The aim here is to find at which biaxial strain in the (001) plane the volume per atom of Sn4Se3S5 (Cm) comes to 23.699 Å³, within 0.060 Å³. I answer this with PET-MAD-S 1.6 calculations in UPET. Calculations can be carried out only at the following settings: -3, -2, -1 and 0 %.

I began at 0 % and obtained 24.857 Å³. It is known that stretching a crystal usually gives it more volume. As my value so far was too high, I moved to -2 %, where the calculation gave 24.104 Å³. A linear estimate from the last two runs places the target near -3.1 %. I therefore ran at -3 %, the closest setting available, and obtained 23.723 Å³. With this value inside the tolerance, I stopped the search after three runs in total.